This section asks what strain along [010] under uniaxial stress brings the uniaxial stress of HfO2 (P2_1/c) to 4.19 GPa. A tolerance of 0.60 GPa applies, and the calculations use PET-OMAD-S in UPET 0.3.1. Runs can be carried out at -2, -1, +1 and +2 %, and at no other setting.

The first setting tried is -2 %. It gives -4.64 GPa. The value so far is too low. It is known that more stretching needs more tensile stress. The next run therefore uses -1 %, which gives -2.50 GPa.

Drawing a straight line through the two latest points places the target near +2.1 %. The run is made at +2 %, the nearest available setting, and gives 5.22 GPa. The results at -1 % and +2 % bracket the target. A run at +1 %, which lies between them, gives 2.34 GPa. No available setting meets the target of 4.19 GPa. The results for +1 % and +2 % lie on either side of it. +2 % comes closest, at 5.22 GPa. Linear interpolation places the target near +1.6 %.